Candidates are calculated one after another until one has a work function of 3.6 eV, within 0.1 eV. The pool holds 12 films with (010) faces that contain silicon. The method is PBE in VASP 6.6.1.

Earlier calculations provide the mean nearest-neighbour distance for all candidates. The table gives them.

| candidate | crystal structure | film | mean nearest-neighbour distance (Å) |
|---|---|---|---|
| Pd5PtSi3(010) | Amm2 | 5.6 Å | 2.395 |
| CoAuSi2(010) | Pmn2_1 | 11.0 Å | 2.342 |
| Pt2SiGe(010) | Pmc2_1 | 12.1 Å | 2.420 |
| ZrSi(010) | Pnma | 7.6 Å | 2.557 |
| NiRuSi2(010) | Pmn2_1 | 5.5 Å | 2.331 |
| SrZn2Si2(010) | Imm2 | 4.4 Å | 2.623 |
| TaNbSi2(010) | Amm2 | 6.5 Å | 2.584 |
| TiSi(010) | Cmmm | 18.8 Å | 2.641 |
| Si5SnC2(010) | Cm | 5.4 Å | 2.019 |
| NiSi(010) | Pnma | 6.8 Å | 2.271 |
| ZrTiSi2(010) | Pmc2_1 | 5.2 Å | 2.525 |
| Ti2PdPtSi4(010) | – | 13 Å, Pd at the surface | 2.500 |

For films with (010) faces that contain silicon, the mean nearest-neighbour distance and the work function tend to move in opposite directions. A larger mean nearest-neighbour distance usually means a smaller work function. The search uses this pattern.

For NiSi(010), the first candidate, the work function is 4.8 eV. The value is too high. The search moves to a larger mean nearest-neighbour distance. For TiSi(010), with 2.641 Å, the result is 3.6 eV. This crystal is the one that was looked for.